## Searching crystals of space group R3m that contain oxygen for a given formation energy

We search 8 crystals of space group R3m that contain oxygen for a formation energy of -3.22 eV/atom, within 0.10 eV/atom, calculating one candidate after another with WC in GPAW. The mean atomic mass of each candidate is already known and listed here.

```
candidate,mean atomic mass (u)
NaCNO,16.25
ZnCdO2,52.45
BaTiO3,46.64
MgZnO2,30.42
BaSrTi2O6,41.67
NaGeNO,31.41
NaSiNO,20.27
CaZnO2,34.36
```

The choice follows a trend seen for crystals of space group R3m that contain oxygen. Earlier results show that a higher mean atomic mass mostly comes with a lower formation energy.

1. Starting with NaSiNO, we get -0.53 eV/atom.
2. Too high, which points to a higher mean atomic mass. BaTiO3, at 46.64 u, gives -3.19 eV/atom.

So this crystal is the one we were looking for.